On the share of In replaced by Sn required for a specified lattice parameter a in In2AsN (R3m)

This section seeks the share of In replaced by Sn for which In2AsN (R3m) attains a lattice parameter a of 3.9658 Å, allowing a deviation of 0.0040 Å. The lattice parameter a is calculated with PET-MAD-S 1.6 using UPET. Runs were possible at 0, 7.14, 12.5 and 25 % only, and the discussion below is confined to these settings.

Beginning at 7.14 %, the first run returns 3.9066 Å. The result is too low. Since one run alone does not indicate the direction in which to proceed, a further calculation follows at 0 %, which yields 3.8866 Å. From the last two runs, a linear estimate gives about 28.3 %. Of the available settings, 25 % lies closest, and it yields 3.9637 Å. With this result, the target of 3.9658 Å is met within the tolerance, and the search concludes after three runs.

For reference, the following table lists every run in the sequence in which it was performed.

| share replaced (%) | a (Å) |
|---|---|
| 7.14 | 3.9066 |
| 0 | 3.8866 |
| 25 | 3.9637 |